## The pressure at which Sb4Te3S3 (C2/m) reaches the mean nearest-neighbour distance I was after

Using PBE+D3(BJ) in CP2K 2026.2, I looked for the pressure at which the mean nearest-neighbour distance of Sb4Te3S3 (C2/m) equals 2.7743 Å to within 0.0010 Å. Only the following settings could be computed: 0, 1, 2 and 3 GPa.

At 0 GPa, the result is 2.7955 Å. So far the value was too high. It is well established that pressure usually brings the atoms closer together, so the next setting to try was 1 GPa, and it gave 2.7883 Å. By a straight line through the last two points, the target should lie around 2.9 GPa. At 3 GPa, the nearest setting, the result is 2.7748 Å. That result lies within the tolerance, so three runs were all it took.